# Matching a wanted density of states near the Fermi level within crystals of space group R-3m that contain nitrogen

Which of 14 crystals of space group R-3m that contain nitrogen has a density of states near the Fermi level of 0.312 states/eV per atom, within 0.010 states/eV per atom? The density of states near the Fermi level is calculated with PBEsol in VASP, one candidate at a time. The table lists the mean nearest-neighbour distance of each candidate, as obtained in earlier calculations.

| candidate | mean nearest-neighbour distance (Å) |
|---|---|
| Hf2NO | 2.22 |
| Nb3V2N5 | 2.11 |
| Zr3TiN4 | 2.23 |
| Zr2Hf2TiN5 | 2.22 |
| ScZrN2 | 2.26 |
| In2PN | 2.48 |
| Ag5I2N | 2.56 |
| HfV3N4 | 2.08 |
| TaNb2VN4 | 2.14 |
| AlRuN2 | 2.04 |
| Nb5CN4 | 2.18 |
| Hf2Ti3CN4 | 2.17 |
| Zr2V2C3N | 2.18 |
| NbCrN2 | 2.09 |

In earlier results for crystals of space group R-3m that contain nitrogen, the density of states near the Fermi level is mostly lower where the mean nearest-neighbour distance is larger. Candidates are chosen accordingly. The first candidate is Ag5I2N, with a density of states near the Fermi level of 0.192 states/eV per atom. Too low. Next is ScZrN2, whose mean nearest-neighbour distance is smaller at 2.26 Å, giving 0.241 states/eV per atom. Too low, hence a smaller mean nearest-neighbour distance. Nb5CN4, at 2.18 Å, gives 0.429 states/eV per atom. A straight line through the last two points calls for a mean nearest-neighbour distance of about 2.23 Å. Zr3TiN4, whose mean nearest-neighbour distance is 2.23 Å, comes nearest and gives 0.329 states/eV per atom. Search ended without a match after four runs. From the results and the search rule, the wanted crystal should have a mean nearest-neighbour distance between 2.23 Å and 2.26 Å, but no untried candidate falls in that range. Closest result: Zr3TiN4, at 0.329 states/eV per atom.